### Finding the pressure at which AlBPN (P3m1) reaches a wanted lattice parameter a

At which pressure does the lattice parameter a of AlBPN (P3m1) reach 3.11 Å, within 0.01 Å? We answer this with WC calculations in Quantum ESPRESSO 7.5. Runs can be performed at 0, 2, 4 and 8 GPa, but not at any intermediate setting.

A first run at 0 GPa gives 3.16 Å. The result so far is too high. Since pressure usually shortens the lattice parameters, we move to 2 GPa, which gives 3.14 Å. By a linear estimate the target lies near 5.0 GPa. The nearest setting we can use is 4 GPa, which gives 3.13 Å. A straight line through the last two runs reaches the target at about 8.0 GPa. The nearest available setting, 8 GPa, gives 3.11 Å. This is within the tolerance, so the search ends here after four runs.